**Finding a crystal with a given maximum zone-centre phonon frequency without LO shift among crystals of space group Pmn2_1**

It was to be found which of 12 crystals of space group Pmn2_1 reaches a maximum zone-centre phonon frequency without LO shift of 283.62 cm⁻¹, within 9.00 cm⁻¹. For this, the candidates were calculated one at a time with PET-OMat-S+D3(BJ), using UPET 0.3.1.

Earlier calculations have already provided the mean nearest-neighbour distance of every candidate. These values are listed here:

```
candidate  mean nearest-neighbour distance (Å)
FeTeS                                    2.343
SnO                                      2.148
MgMnTe2                                  2.718
BiSbSe2I2                                2.873
Sb2S2IBr                                 2.684
TaIrS4                                   2.392
ScNbSi2                                  2.520
BiSbS2I2                                 2.774
In2PBr                                   2.673
WMoSe3S                                  2.468
CsRbPb2I6                                3.306
Al2AsP                                   2.382
```

Among crystals of space group Pmn2_1, earlier results indicate that the maximum zone-centre phonon frequency without LO shift is mostly lower where the mean nearest-neighbour distance is larger. This served as a guide in the search.

The first calculation was done for MgMnTe2 and gave a maximum zone-centre phonon frequency without LO shift of 260.29 cm⁻¹. Too low, so the search moved to a smaller mean nearest-neighbour distance, choosing In2PBr at 2.673 Å. It gave 273.37 cm⁻¹. Too low a result was obtained, and the next candidate, ScNbSi2, was picked for its smaller mean nearest-neighbour distance of 2.520 Å. Its result is 428.49 cm⁻¹. Based on the runs so far and the rule that guided them, a mean nearest-neighbour distance between 2.520 Å and 2.673 Å would be required. None of the remaining candidates lies in that interval, so the search has been ended. In2PBr came closest, at 273.37 cm⁻¹.